Using PBEsol in GPAW, we calculate the band gap of one candidate after another from 11 crystals that contain oxygen until one comes within 0.1 eV of 1.4 eV. Previous calculations provide the formation energy of each candidate, and the table below gathers them together.

| candidate | formation energy (eV/atom) |
|---|---|
| La2NiBiO6 (P4/mmm) | -1.957 |
| Sn3CO8 (Cmmm) | -0.958 |
| ZrPbBi2O6 (Pmm2) | -1.688 |
| ZrTiGe2O8 (Pmm2) | -2.329 |
| YInNi2O6 (R3) | -1.684 |
| LaTaO4 (P-4m2) | -2.965 |
| K2NiO2 (I4/mmm) | -1.136 |
| ZrSnPb2O6 (Pm) | -2.009 |
| Ca2FeCl2O2 (I4/mmm) | -2.168 |
| BaSrO4 (Pmn2_1) | -1.894 |
| SiPbC2O8 (P3m1) | -0.749 |

Among crystals that contain oxygen, a higher formation energy has mostly gone together with a smaller band gap in earlier results, and this is used to choose among the candidates. The first candidate is YInNi2O6, whose band gap comes out as 0.0 eV. As the result lies below the target, the next choice is ZrTiGe2O8, with a lower formation energy of -2.329 eV/atom. It gives 2.1 eV. From the last two results, a straight line suggests a formation energy of about -2.114 eV/atom. The remaining candidate closest to this is Ca2FeCl2O2 (-2.168 eV/atom), giving 0.0 eV. The search ends here without a match. Judging by the results so far and the rule that guided the search, the crystal sought should have a formation energy between -2.329 eV/atom and -2.168 eV/atom, yet none of the candidates still untried falls in that range. The closest result was that of ZrTiGe2O8, at 2.1 eV.